Here, GFN1-xTB calculations in tblite 0.8.0 locate the biaxial strain in the (100) plane that gives Si9Ge3N16 (P1) a mean nearest-neighbour distance of 1.770 Å to within 0.001 Å. Only the settings -1.5, -1, -0.5 and 0 % are available for this search.

Starting at 0 %, the calculation gives 1.772 Å. The current value is too high. It is known that stretching a crystal usually moves its atoms apart. This points the search to -1 %, and the run there gives 1.767 Å.

By a linear estimate from the last two runs, the target lies at about -0.40 %. At the nearest setting, -0.5 %, the result is 1.770 Å. This result is close enough to 1.770 Å, and the search ends after three runs.